Among 9 films with (110) faces that contain oxygen, we are looking for an electron affinity of 1.338 eV, within 0.060 eV, calculating one candidate after another with HSE06 in the unnamed code.

From previous calculations we know the mean nearest-neighbour distance for every candidate. Here they are:

```
candidate      crystal structure    film  mean nearest-neighbour distance (Å)
MoO2(110)               fluorite   8.7 Å                               2.0507
Ba4P2O(110)                 Cmce   9.7 Å                               2.7825
SiO2(110)                 rutile   8.9 Å                               1.7251
Sr2SnO4(110)                Cmce   7.8 Å                               2.1013
NbBiO4(110)               Cmc2_1   3.8 Å                               1.9447
MgVO3(110)                  Cmcm  14.0 Å                               1.7870
Ba2Sn3O8(110)               C2/m  11.4 Å                               2.1080
HfO2(110)                 Pca2_1   3.6 Å                               1.9756
MgSiO3(110)                 Cmcm   5.2 Å                               1.7496
```

Among films with (110) faces that contain oxygen, a larger mean nearest-neighbour distance has mostly gone with a smaller electron affinity in earlier results, so that is our guide here.

We began with MoO2(110), whose electron affinity comes out at 2.894 eV.

To bring the value down to the target, we chose a crystal with a larger mean nearest-neighbour distance, namely Ba4P2O(110) at 2.7825 Å. The result is 1.329 eV.

So this is the crystal we were looking for, and the search ends after two runs.